Here we're looking for the biaxial strain in the (0001) plane that gives Mg2TeS (P3m1) a density of 3.021 g/cm³, within 0.006 g/cm³. The calculations are done with SevenNet-0 in SevenNet 0.13.0. The runs are limited to -2, -1, 0, +1 and +2 %, with nothing in between.

Our first run is at 0 %, and it comes out at 3.047 g/cm³.

So far the result is too high. The physics helps here: stretching a crystal usually lowers its density. Following that, we pick +1 %, which comes out at 3.019 g/cm³. So we're within the tolerance, and that ends the search.